## Screening crystals of space group R3m for a set value of minimum direct gap

Goal: find which of 12 crystals of space group R3m has a minimum direct gap of 3.35 eV, within 0.10 eV. Candidates are calculated one at a time with LDA in Quantum ESPRESSO.

Known formation energy of the candidates, from earlier calculations:

```
candidate  formation energy (eV/atom)
MgZn4SeS4                      -0.957
AlGa4As5                       -0.343
AlGa4N5                        -0.965
ScZnAlO4                       -3.094
MgZn3PbS5                      -0.861
TiSi3O8                        -3.127
Si9Ge                           0.007
AlGa4P5                        -0.448
Al3GaAsP3                      -0.512
AlGa4Sb5                       -0.127
Zn5TeSe4                       -0.585
CaPt3PbO8                      -1.349
```

In earlier results for crystals of space group R3m, the minimum direct gap is mostly smaller where the formation energy is higher. This is used to pick candidates. Starting with TiSi3O8, we obtain a minimum direct gap of 4.46 eV. Since the value is too high, we pick CaPt3PbO8, whose formation energy is higher at -1.349 eV/atom. The result is 0.69 eV. The value falls short, so we choose a lower formation energy. ScZnAlO4, with -3.094 eV/atom, gives 3.34 eV. The target of 3.35 eV is met, and the search ends with this crystal.